Which biaxial strain in the (0001) plane gives TcN (NiAs type) a density of states near the Fermi level of 0.56 states/eV per atom, to within 0.01 states/eV per atom? PBE runs in CP2K 2026.2 settle this. Runs are possible only at the following settings: -1.2, 0, +1.2 and +2.4 %.

Starting at 0 %, the result is 0.64 states/eV per atom. The result exceeds the target. A second run, at +1.2 %, shows the direction and gives 0.67 states/eV per atom. The change moved away from the target, so the next run is on the other side, at -1.2 %. It gives 0.56 states/eV per atom. This matches the target of 0.56 states/eV per atom within the tolerance, so the search ends after three runs.

Summary of all runs, in chronological order:

```
strain (%)  DOS within 0.2 eV of the Fermi level (states/eV per atom)
0                                                                0.64
1.2                                                              0.67
-1.2                                                             0.56
```